Among 12 crystals that contain silicon, we look for one with a volume per atom of 14.71 Å³, within 0.50 Å³. The volume per atom is calculated with Tersoff using LAMMPS, for one candidate after another.

The following table lists the candidates together with their mean atomic mass, which is already known.

| candidate | structure | mean atomic mass (u) |
|---|---|---|
| Si7Ge | P-4m2 | 34 |
| Si11C | Pm | 27 |
| SiC | I-4m2 | 20 |
| SiGe5 | P-3m1 | 65 |
| SiC3 | Cm | 16 |
| Si5Ge3 | P3m1 | 45 |
| SiGe3 | Pmn2_1 | 61 |
| Si7Ge | Amm2 | 34 |
| Si2C | C2/m | 23 |
| SiGe | Pbcm | 50 |
| Si3C | Imm2 | 24 |
| Si3Ge | P-4m2 | 39 |

Earlier results for crystals that contain silicon show that those with a higher mean atomic mass mostly have a larger volume per atom, and this guides the choice of candidates.

Our first choice is Si7Ge (P-4m2), and its volume per atom turns out to be 20.34 Å³. Too high. SiC3, with a lower mean atomic mass of 16 u, comes next. It yields 8.89 Å³. A linear estimate from the two most recent results suggests a mean atomic mass of roughly 25 u. The closest candidate left is Si3C, at 24 u, which yields 14.51 Å³. This crystal therefore meets the target, and the search stops after three runs.